For In3Co (P4_2/mnm), the biaxial strain in the (001) plane is sought at which the mean nearest-neighbour distance equals 2.5643 Å to within 0.0020 Å. The runs were made in VASP 6.6.1 with PBEsol. Runs are possible at -1.5, -0.75, 0, +0.75 and +1.5 % and at no other settings.

A first run was made at 0 %, giving 2.5841 Å. Because stretching a crystal usually moves its atoms apart, a value that is too high indicates on which side the next setting should lie. The run is therefore made with −0.75 %. It gives 2.5745 Å. The linear estimate based on the last two runs is about −1.55 %. Since −1.5 % is the nearest available setting, it was chosen, giving 2.5653 Å. This agrees with the target of 2.5643 Å within the tolerance. The search is therefore completed, after three runs.